**Crystals that contain sulfur: selecting by minimum direct gap**

The task is to find, among 12 crystals that contain sulfur, one with a minimum direct gap of 3.5 eV, within 0.1 eV. Candidates are calculated one by one with HSE06 in VASP 6.6.1. The crystal structures were relaxed beforehand with a different method, PBE+D3(BJ). Candidates and their known mean atomic mass:

| candidate | structure | mean atomic mass (u) |
|---|---|---|
| In6Te3Se2S | Cm | 105.1 |
| W3MoSe2S6 | P3m1 | 83.1 |
| GeS2 | Fdd2 | 45.6 |
| Bi2Se2S | R-3m | 121.6 |
| BiSb3Te5S | R3m | 124.4 |
| Ti2Sn2SeS7 | P3m1 | 53.0 |
| Bi2Sb2Te3S3 | R3m | 114.0 |
| GaIn3Se3S | P3m1 | 85.4 |
| W2MoSe3S3 | Cm | 88.5 |
| WMoS4 | P-6m2 | 68.0 |
| TiSnS4 | P-3m1 | 49.1 |
| Sb2Te2S | R3m | 106.2 |

The choice rests on earlier results for crystals that contain sulfur. In these, the minimum direct gap mostly falls as the mean atomic mass rises.

The search begins with W3MoSe2S6, whose minimum direct gap is 1.5 eV. The result is below the target. So the next pick is TiSnS4, with a lower mean atomic mass of 49.1 u. It gives 1.4 eV. TiSnS4 breaks the rule of thumb. Its result lies further from the target. Other factors besides the mean atomic mass matter. The search continues. Since the result is too low, the next candidate has a lower mean atomic mass. This is GeS2, with 45.6 u. Its result: 3.5 eV. This crystal matches the target 3.5 eV. The search stops after three runs.